The question is which of 15 crystals that contain indium has a minimum optical phonon frequency of 58.8 cm⁻¹, within 4.0 cm⁻¹. The minimum optical phonon frequency is calculated for one candidate at a time with LDA in the unnamed plane-wave code.

From earlier calculations, the bulk moduli of the candidates are as follows.

| candidate | bulk modulus (GPa) |
|---|---|
| AlGaIn2O6 (P-6m2) | 207.3 |
| GaInSeS (R3m) | 33.1 |
| In4Sb3P (P-43m) | 51.0 |
| TiInN2 (P4/mmm) | 233.3 |
| InPS4 (I-4) | 27.5 |
| ScInO3 (R-3) | 190.9 |
| GaInSb2 (P3m1) | 49.8 |
| In4SbP3 (P-43m) | 63.0 |
| MnInNiRh (Pmmm) | 185.6 |
| Ga2In3As2P3 (Imm2) | 72.1 |
| ScInCdO4 (R3m) | 160.1 |
| ScInN2 (P3m1) | 87.7 |
| InAlN2 (P3m1) | 171.7 |
| In4SeS5 (C2) | 82.7 |
| GaInN2 (P3m1) | 166.7 |

Among crystals that contain indium, a higher bulk modulus has mostly gone with a higher minimum optical phonon frequency in earlier results. The choice of candidates follows this trend. A first calculation, for ScInN2, yields a minimum optical phonon frequency of 84.3 cm⁻¹. With the result too high, GaInSeS is chosen for its lower bulk modulus of 33.1 GPa. It yields 51.3 cm⁻¹. A straight line through the last two results puts the target at a bulk modulus of about 45.5 GPa. Of those left, GaInSb2 comes nearest (49.8 GPa), and it gives 27.5 cm⁻¹. Against the rule of thumb, GaInSb2 takes the result further from the target. The bulk modulus alone does not decide, and the search goes on. Since the result is below the target, the next candidate has a higher bulk modulus. The choice is In4SeS5 (82.7 GPa), which gives 59.1 cm⁻¹. Here the search stops, since this crystal meets the target within the tolerance.